This page records a search for the strain along [0001] under uniaxial stress at which the mean nearest-neighbour distance of Mg2ZnO3 (P-3m1) comes to 2.1081 Å, with a tolerance of 0.0006 Å. All runs use rigid-ion Morse in LAMMPS. Only the settings -1, 0, +1 and +2 % are available for runs.

Starting at 0 %, the result is 2.1045 Å. The value so far is too low. Since stretching a crystal usually moves its atoms apart, the next run moves to +1 %, which gives 2.1082 Å. The result lies within the tolerance, which ends the search after two runs.